This search asks which strain along [0001] under uniaxial stress gives MgSiSbN (P3m1) a uniaxial stress of -1.10 GPa, with a tolerance of 0.20 GPa. The answer comes from a series of calculations with PBEsol in VASP. Only -2, -1, +1 and +2 % are available as settings for the runs, and any answer must be chosen from among them.

The first run is made at +1 % and gives a value of 0.94 GPa. Because the current value is too high, we need to push it the other way. Here a basic physical fact helps: more stretching needs more tensile stress. Following it, we choose -1 % and obtain -1.12 GPa. That result is close enough to the target, -1.10 GPa, and the search ends after two runs.